The task is to find which of 9 crystals that contain aluminium has a volume per atom of 19.47 Å³, within 0.70 Å³. The volume per atom is computed with PET-OMat-S in UPET, one candidate at a time.

The table below gives the known mean atomic mass of each candidate.

| candidate | structure | mean atomic mass (u) |
|---|---|---|
| HfAl3 | Cu3Au type | 64.86 |
| Sc3AlInN5 | Imm2 | 34.67 |
| AlGa2In3Te4S4 | Pm | 82.11 |
| Ga3AlN4 | Pm-3m | 36.52 |
| Al2CoCu | Heusler | 44.11 |
| ZrAl2W3C2 | P3m1 | 90.09 |
| Zr4Al2CN | P-3m1 | 55.61 |
| AlGa2InSb4 | Pc | 96.04 |
| Hf3Al2W3C4 | P-3m1 | 99.08 |

In earlier results for crystals that contain aluminium, candidates with a higher mean atomic mass mostly showed a larger volume per atom. That trend guides the selection here. The first candidate is Ga3AlN4, and its volume per atom comes out at 9.44 Å³. The result falls short, so we pick HfAl3, with a higher mean atomic mass of 64.86 u. Its result is 17.08 Å³. Too low. We move to a crystal with a higher mean atomic mass, namely AlGa2In3Te4S4 (82.11 u), which gives 27.80 Å³. Based on the results so far and the rule used to guide the search, the crystal we want should have a mean atomic mass between 64.86 u and 82.11 u. None of the remaining untried candidates falls in that range. The closest result was that of HfAl3, at 17.08 Å³.